The goal is a crystal with a substitution energy of 7.218 eV. A deviation of up to 0.300 eV is accepted. There are 12 phosphorus-doped crystals to choose from. We calculate them one by one with PBEsol in the unnamed plane-wave code. For each candidate, the change in volume per atom is known from earlier work. The table collects these results.

\begin{tabular}{lrrr}
\hline
candidate & crystal structure & defect & change in volume (\%) \\
\hline
Cu2O & Pn-3m & P-doped, cell of 48 atoms & -0.467 \\
Ge7Sn & P3m1 & P-doped, cell of 32 atoms & -1.650 \\
LaVO4 & P2\_1/c & P-doped, cell of 24 atoms & 5.466 \\
LaCO & C2/m & P-doped, cell of 24 atoms & 2.181 \\
BaRuO3 & P6\_3/mmc & P-doped, cell of 30 atoms & 4.161 \\
GeNi2O4 & spinel & P-doped, cell of 56 atoms & 2.049 \\
YGaO3 & P6\_3cm & P-doped, cell of 30 atoms & 4.151 \\
Zr3InN2 & P6\_3/mmc & P-doped, cell of 36 atoms & 2.541 \\
Nb3Se4 & P6\_3/m & P-doped, cell of 42 atoms & -0.821 \\
TiO2 & Pbcn & P-doped, cell of 24 atoms & 8.754 \\
Cu3AsS4 & Pmn2\_1 & P-doped, cell of 32 atoms & -0.014 \\
TaAlO4 & C2/m & P-doped, cell of 36 atoms & 4.209 \\
\hline
\end{tabular}

Earlier results for phosphorus-doped crystals show that those with a larger change in volume per atom mostly have a higher substitution energy. This guides the choice of candidate.

For P-doped GeNi2O4, the first candidate, the substitution energy is 3.638 eV. This is too low. So a crystal with a larger change in volume per atom is next: P-doped TaAlO4, with a change in volume per atom of 4.209 %. It gives 8.455 eV. A straight line through the last two results puts the target at a change in volume per atom of about 3.654 %. Of the crystals left, P-doped YGaO3 comes nearest, with 4.151 %. It gives 7.181 eV. This is the crystal that was sought.